Selecting from crystals that contain zinc by maximum zone-centre phonon frequency without LO shift

Among 15 crystals that contain zinc, one with a maximum zone-centre phonon frequency without LO shift of 267.77 cm⁻¹ within 20.00 cm⁻¹ is sought. MACE-MPA-0 calculations in MACE, one candidate at a time.

Known mean nearest-neighbour distances of the candidates, taken from earlier calculations, are listed below.

```
candidate	mean nearest-neighbour distance (Å)
ZnAgN (half-Heusler)	2.3755
Zn5TeSeS3 (R3m)	2.3980
MgZn4CdO6 (P3m1)	2.0146
ZnCuRh4O8 (F-43m)	2.0397
Na2ZnO2 (Ibam)	2.1337
La2VZnO6 (P4/mmm)	2.0814
Y3Zn2Ag (P4/mmm)	3.1085
Mg2Zn2SnO5 (R3m)	2.0284
TiZn3 (Cu3Au type)	2.7788
Mg2ZnCuO4 (P4/mmm)	2.1237
ZnPb6Se7 (R-3m)	3.0295
ZnSe3C (R-3c)	2.0382
Ca8ZnCuO10 (R-3m)	2.3476
MnZnO2 (I4_1/amd)	2.1602
Mn3Zn4Re (P4/mmm)	2.6065
```

Earlier results for crystals that contain zinc show that a larger mean nearest-neighbour distance mostly goes with a lower maximum zone-centre phonon frequency without LO shift. This guides the choice of candidates.

Candidate 1 is ZnCuRh4O8, with a maximum zone-centre phonon frequency without LO shift of 523.46 cm⁻¹.

Above the target, so a larger mean nearest-neighbour distance is tried next. Zn5TeSeS3, at 2.3980 Å, gives 302.93 cm⁻¹.

The result is too high, which points to a larger mean nearest-neighbour distance. The next candidate is therefore Mn3Zn4Re, with a mean nearest-neighbour distance of 2.6065 Å, and it gives 246.04 cm⁻¹.

Search ended without a match after three runs. The results so far and the search rule place the wanted mean nearest-neighbour distance between 2.3980 Å and 2.6065 Å, but no untried candidate falls in that range. Closest result: Mn3Zn4Re, with 246.04 cm⁻¹.